### PtW (Pmma): finding the right biaxial strain in the (100) plane for a target Fermi velocity

So for PtW (Pmma), we're looking for the biaxial strain in the (100) plane where the Fermi velocity comes out at 3.95 ×10⁵ m/s, within 0.01 ×10⁵ m/s. The runs are PBE, done in GPAW. Runs are possible at -3, -2, -1 and 0 %. That's the full list.

First run: 0 %. Result: 3.88 ×10⁵ m/s. Too low at the extreme setting. So we can drop that end and look only the other way. −2 % is next. The result is 4.00 ×10⁵ m/s. Draw a straight line through the last two runs. It hits the target at about −1.2 %. The nearest setting we can use is −1 %. There we get 3.94 ×10⁵ m/s. That is inside the tolerance. We end the search after three runs.